## Adjusting the strain along [001] under uniaxial stress to set the volume per atom of WB (I4_1/amd)

The search concerned WB (I4_1/amd): at which strain along [001] under uniaxial stress would its volume per atom be 10.165 Å³, within 0.009 Å³? It was carried out with PET-OMAD-S in UPET. Only the settings -4.5, -3, -1.5 and 0 % were open to calculation.

The value obtained in the first run, at 0 %, was 10.284 Å³. The current result was too high. As stretching a crystal usually gives it more volume, the setting was moved to -1.5 %, where the value came out at 10.221 Å³.

The last two runs, joined by a straight line, pointed to about -2.8 %. The next run was therefore made at -3 %, the nearest setting available, and gave 10.164 Å³. This lay within the tolerance of the target, and the search ended there after three runs.